# Searching over the biaxial strain in the (001) plane for a chosen volume per atom of YAlO3 (Imma)

Here the goal is a volume per atom of 10.369 Å³ for YAlO3 (Imma), within 0.030 Å³, and the setting to vary is biaxial strain in the (001) plane. All runs use PBEsol in Quantum ESPRESSO 7.5. The available runs are at -2, -1, 0, +1 and +2 %, and computing at any other setting was not possible.

First try: −1 %, which gives 9.952 Å³. Given that stretching a crystal usually gives it more volume and that the result is too low, +1 % is next. That run returned 10.242 Å³. Based on a straight line through the previous two runs, about +1.9 % should do it. Running at +2 %, the nearest option, gives 10.387 Å³. That matches 10.369 Å³ within tolerance, so the search is done.